# A target lattice parameter a among crystals of space group P-43m that contain carbon

Among 9 crystals of space group P-43m that contain carbon, we look for one with a lattice parameter a of 5.333 Å, to within 0.040 Å. Candidates are calculated one after another with SevenNet-l3i5 in SevenNet.

Known in advance for every candidate: the mean atomic mass.

| candidate | mean atomic mass (u) |
|---|---|
| Si3C5 | 18 |
| Zr3SiC4 | 44 |
| Si4Ge3C | 43 |
| Mo3SiC4 | 45 |
| Si4GeC3 | 28 |
| Ge3Sn4C | 88 |
| Si7C | 26 |
| Ge7C | 65 |
| GeSn4C3 | 73 |

Among crystals of space group P-43m that contain carbon, a higher mean atomic mass has mostly gone with a larger lattice parameter a in earlier results. The search uses this as a guide. We start with Mo3SiC4. The result is 4.594 Å. Too low, so a higher mean atomic mass is chosen: GeSn4C3, at 73 u. Result: 5.337 Å. The tolerance is met, and the search ends with this crystal.